Target formation energy among crystals that contain molybdenum

Calculations with LDA in SIESTA are made one candidate at a time to find which of 15 crystals that contain molybdenum has a formation energy of -0.8906 eV/atom, within 0.0400 eV/atom.

Previously calculated values of mean nearest-neighbour distance are as follows.

```
candidate,structure,mean nearest-neighbour distance (Å)
Ti3MoSi8,C222,2.4979
WMoSi4,Cmmm,2.5793
MoO3,P4/nmm,1.8076
WMoTe4,Pmmn,2.7181
Mo2TeSe3,P3m1,2.5639
Mo4SeS7,Pm,2.3982
WMoSe2S2,Cm,2.4365
TaW2Mo,P4/mmm,2.7338
Cu7Mo6,R-3m,2.4485
TiMoSi4,F222,2.4912
ReMo3Te3S5,Pm,2.4724
ZrMoTe2Se2,Pm,2.6432
TiNbMo2,C2/m,2.6856
Ta2WMoSi8,Cmm2,2.6116
NbMo3,R-3m,2.7262
```

The choice of candidates follows a trend seen in earlier results for crystals that contain molybdenum, where a larger mean nearest-neighbour distance mostly goes with a higher formation energy. Candidate 1 is Cu7Mo6, and the result is 0.1839 eV/atom. Since the value exceeds the target, a crystal with a smaller mean nearest-neighbour distance is chosen next. This is MoO3, at 1.8076 Å, which gives -2.2852 eV/atom. The value lies below the target, so Mo4SeS7, whose mean nearest-neighbour distance is larger at 2.3982 Å, is calculated next. It gives -1.1975 eV/atom. With the result too low, the search turns to a larger mean nearest-neighbour distance. WMoSe2S2, with 2.4365 Å, gives -0.8847 eV/atom. This matches the target within the tolerance, so this crystal is the one sought.